## Which of the crystals of space group Cm has the wanted transverse speed of sound

The question is this. Which of 12 crystals of space group Cm has a transverse speed of sound of 3.21 km/s, within 0.06 km/s? The transverse speed of sound is calculated for one candidate at a time, with MACE-MPA-0 in MACE 0.3.16.

The mean atomic mass requires no new calculation. The table shows it for every candidate.

```
candidate    mean atomic mass (u)
Al3In2As4P                     64
Ta5VN3                        111
Ga3InP4                        56
Si6Ge2SnC3                     39
Lu2TaAsO8                      61
GeSnPb5C5                     107
AlGaIn4N6                      53
Al2Cd3SnO8                     46
GaInAs2                        84
SiPb2C                        114
Zn4Hg4Se3S5                    91
Pt4Se3S5                       98
```

The choice is guided by a trend. For crystals of space group Cm, those with a higher mean atomic mass mostly show a lower transverse speed of sound.

The starting candidate is Ta5VN3. The value obtained is 2.79 km/s. This is too low. The next candidate should have a lower mean atomic mass. We take Zn4Hg4Se3S5, with a mean atomic mass of 91 u. It gives 1.78 km/s. The rule of thumb fails for Zn4Hg4Se3S5. Its result lies further from the target. So the mean atomic mass is only a partial guide, and the search continues. Since the result lies below the target, we turn to a crystal with a lower mean atomic mass, namely Al2Cd3SnO8 (46 u), which yields 2.62 km/s. The value is too low. A lower mean atomic mass is called for, so Si6Ge2SnC3 comes next (39 u). The result is 3.22 km/s. This is the crystal we were looking for.